**Finding a crystal with a set ionisation energy among films with (10-10) faces that contain sulfur**

Using PBEsol in GPAW, we calculate the ionisation energy of 12 films with (10-10) faces that contain sulfur one by one until a value of 5.946 eV, within 0.060 eV, turns up. From earlier calculations, the band gap of each candidate is already known:

```
candidate             crystal structure                     film  band gap (eV)
Pb6SeS5(10-10)                    P-3m1                    7.3 Å            0.9
Cd3Se2S(10-10)                    P-3m1                    6.8 Å            0.4
Zn3SeS2(10-10)                        –  10 Å, Se at the surface            1.8
MgS(10-10)                       P6_3mc                   10.4 Å            2.4
ZnS(10-10)                     wurtzite                    9.8 Å            2.3
HgS(10-10)                       P6_3mc                    3.6 Å            0.8
BeS(10-10)                     wurtzite                   14.8 Å            3.3
CdS(10-10)                     wurtzite                   10.7 Å            1.4
Zn2TeS(10-10)                         –    7 Å, S at the surface            1.8
Cd3Hg3TeSe2S3(10-10)               P31m                   19.3 Å            0.4
Si5S2O8(10-10)                        –    7 Å, S at the surface            1.4
Sn2PbSe2S(10-10)                  P-3m1                    7.3 Å            0.4
```

For films with (10-10) faces that contain sulfur, earlier results show that the ionisation energy is mostly higher where the band gap is larger. We let this guide the search. The calculation for MgS(10-10), our first candidate, gives an ionisation energy of 6.095 eV. The last value is too high. A smaller band gap points to ZnS(10-10), at 2.3 eV, which gives 5.970 eV. That matches the target within the tolerance. This crystal is the one we were looking for.